The aim here is to find the biaxial strain in the (0001) plane at which the density of Si7GeSn2 (R3m) reaches 3.850 g/cm³, to within 0.020 g/cm³. This was done with calculations using PET-OMAD-S in UPET. Only a fixed set of settings was available for the calculations, namely -3, -1.5, 0, +1.5 and +3 %, so the answer has to be one of these.

Starting at 0 % gives a value of 3.679 g/cm³. It is known that stretching a crystal usually lowers its density. As the result up to this point was too low, this pointed towards -1.5 %, which gave 3.758 g/cm³. A linear estimate from the last two runs puts the target at roughly -3.2 %, so the next run was at -3 %, the closest setting available. It gives 3.838 g/cm³. The result is within the tolerance of the target, so the search finished after three runs.